Search over strain along [001] under uniaxial stress for a target Fermi velocity in Nb2CuRu (P4/mmm)

The target is a Fermi velocity of 3.080 ×10⁵ m/s ± 0.004 ×10⁵ m/s for Nb2CuRu (P4/mmm). The strain along [001] under uniaxial stress is varied, and each setting is evaluated with r2SCAN in VASP. No settings other than -3, -2, -1 and 0 % are accessible in the calculations.

An initial calculation at 0 % resulted in 3.222 ×10⁵ m/s.

The first run was made at the extreme end of the available settings, and its result was too high. Only settings on one side therefore remain, and −2 % was taken next. It gave 3.091 ×10⁵ m/s.

The change was in the right direction but insufficient, and −3 % was therefore tried next, yielding 3.073 ×10⁵ m/s.

It was found that 3.080 ×10⁵ m/s falls between the results for −3 % and −2 %, which are neighbouring settings, while neither result is within the tolerance. The search was therefore ended without a match. −3 % is the closest, at 3.073 ×10⁵ m/s. A linear estimate places the target at about −2.6 %.